# Selection from crystals of space group C2/c by minimum direct gap

The search covers 8 crystals of space group C2/c, with a target minimum direct gap of 3.22 eV and a tolerance of 0.10 eV. The minimum direct gap of one candidate at a time is calculated with LDA in CP2K.

Earlier calculations give the following values of mean nearest-neighbour distance for the candidates.

| candidate | mean nearest-neighbour distance (Å) |
|---|---|
| BiO2 | 2.117 |
| Na3BS3 | 2.226 |
| CaTiSiO5 | 1.758 |
| SnO2 | 1.936 |
| NiP2 | 2.160 |
| Al2Ge2O7 | 1.720 |
| BiSbN2F2 | 2.099 |
| CO2 | 1.366 |

The choice of candidates follows a trend seen in earlier results for crystals of space group C2/c, where a larger mean nearest-neighbour distance mostly goes with a smaller minimum direct gap. First, SnO2 is calculated. Its minimum direct gap is 1.31 eV. The value lies below the target, so Al2Ge2O7, whose mean nearest-neighbour distance is smaller at 1.720 Å, is calculated next. It gives 3.91 eV. A linear estimate based on the last two results points to a mean nearest-neighbour distance of about 1.777 Å, and CaTiSiO5, the nearest remaining candidate at 1.758 Å, yields 3.16 eV. The search ends here, since this crystal meets the target within the tolerance.